Looking for the right maximum zone-centre phonon frequency without LO shift among crystals of space group C2/m that contain nickel

In this exercise, we search 10 crystals of space group C2/m that contain nickel for one with a maximum zone-centre phonon frequency without LO shift of 316.4 cm⁻¹, to within 2.0 cm⁻¹. Each candidate is calculated separately with MEAM in LAMMPS 22 Jul 2025.

The following table shows the bulk modulus for all candidates, known from earlier calculations.

| candidate | bulk modulus (GPa) |
|---|---|
| FeNi4 | 182.0 |
| NiCu6 | 148.5 |
| Ni6Pt | 197.8 |
| Ni3Cu4 | 161.8 |
| NiPd | 187.7 |
| Ni5Pt | 200.6 |
| FeCo2Ni2 | 203.2 |
| MnFeNi2 | 174.3 |
| FeCoNi | 201.9 |
| Ni5Pd2 | 187.8 |

Earlier results for crystals of space group C2/m that contain nickel show that those with a higher bulk modulus mostly have a higher maximum zone-centre phonon frequency without LO shift. We use this to guide the choice.

1. We start with MnFeNi2. Its maximum zone-centre phonon frequency without LO shift is 261.0 cm⁻¹.
2. We need a higher result, which points to a higher bulk modulus. FeCo2Ni2, with 203.2 GPa, gives 316.0 cm⁻¹.

This is within the tolerance, so this crystal is the one we were looking for.